Reaching a wanted mean nearest-neighbour distance in TaNbC2 (P-6m2) by adjusting the thickness of a film with (11-20) faces

We now ask at which thickness of a film with (11-20) faces the mean nearest-neighbour distance of TaNbC2 (P-6m2) reaches 2.15 Å, to within 0.01 Å, and we answer this with calculations using PET-OMAD-S in UPET 0.3.1. The calculations, however, can be carried out only at 4.5, 6.1, 7.6 and 9.1 Å, so any answer has to come from among these settings.

The first run, at 7.6 Å, gives 2.13 Å. We are below the target and need a second point to see which way to go. At 9.1 Å the calculation gives 2.15 Å. Since this is within the tolerance of the target, the search ends at this point.